# Finding the wanted mean nearest-neighbour distance among crystals of space group R3m

The question is which of 10 crystals of space group R3m has a mean nearest-neighbour distance of 2.97 Å, within 0.04 Å. I calculate the mean nearest-neighbour distance with PBEsol in the unnamed plane-wave code, one candidate at a time.

The mean atomic mass is known for all candidates, as listed below.

```
candidate   mean atomic mass (u)
ZnCdTe2                      108
TiSi8SnC10                    26
SnPbTeS                      121
Pb5TeSeS3                    134
CsLiTaNbO6                    51
Ti2VMo2N5                     41
Ti3AlRu8                      82
Cs2WBr3Cl3                    88
Ti2Ta5SiC6                    79
AlIn3As2P2                    73
```

For crystals of space group R3m, earlier results show the mean atomic mass and the mean nearest-neighbour distance mostly rising together. I use this to pick the next candidate.

For ZnCdTe2, the first candidate, the mean nearest-neighbour distance comes out at 2.68 Å.

Since the result lies below the target, I pick Pb5TeSeS3, whose mean atomic mass is higher at 134 u. It gives 3.00 Å.

That is within the tolerance, so this is the crystal the search was for.